The aim is to find, among 13 crystals of four elements, a crystal whose mean nearest-neighbour distance comes to 2.5950 Å within 0.0300 Å. The mean nearest-neighbour distance of one candidate at a time is calculated with LDA in CP2K. The following table lists the candidates together with their mean atomic masses, which were available beforehand.

| candidate | mean atomic mass (u) |
|---|---|
| Cs2CdSnCl6 (P4/mmm) | 71.0 |
| GeSn2Te3Se (Cm) | 110.3 |
| InCuSn2O6 (Amm2) | 51.2 |
| Ge2SnTe2Se (P3m1) | 99.7 |
| Bi3SbTe4S2 (Cm) | 132.3 |
| Na2ZnSnO4 (C2/m) | 36.8 |
| Cs2CdCl2F2 (P4/mmm) | 69.6 |
| AlGa2SbAs2 (C2) | 73.0 |
| TiSn2Se4S2 (P3m1) | 73.9 |
| Si2Ge3SnN8 (Pm) | 36.1 |
| AlGa4As3P2 (Cm) | 59.3 |
| CdSiSbN (P3m1) | 69.1 |
| ZnCd2Hg2Te5 (R3m) | 132.9 |

Since earlier results for crystals of four elements show that those with a higher mean atomic mass mostly also have a larger mean nearest-neighbour distance, the mean atomic mass served as a guide in choosing the next candidate.

The search starts with CdSiSbN, whose mean nearest-neighbour distance comes out at 2.0544 Å. The result is too low. A crystal with a higher mean atomic mass is chosen next, namely GeSn2Te3Se, with 110.3 u, and the calculation gives 2.8153 Å. A straight line through the last two results puts the target at a mean atomic mass of about 98.4 u. Of the candidates left, Ge2SnTe2Se comes closest, with 99.7 u, and gives 2.8297 Å. With Ge2SnTe2Se, the result moved the wrong way despite the rule of thumb, so other factors besides the mean atomic mass play a part. The search is continued. To bring the value down, the search turns to AlGa2SbAs2, which has a lower mean atomic mass of 73.0 u. Its result is 2.4704 Å. Drawing a straight line through the two most recent results places the target near a mean atomic mass of 82.3 u. The nearest remaining candidate is TiSn2Se4S2 (73.9 u), which yields 2.5907 Å. With this the search ended, since this crystal meets the target of 2.5950 Å, after five runs in total.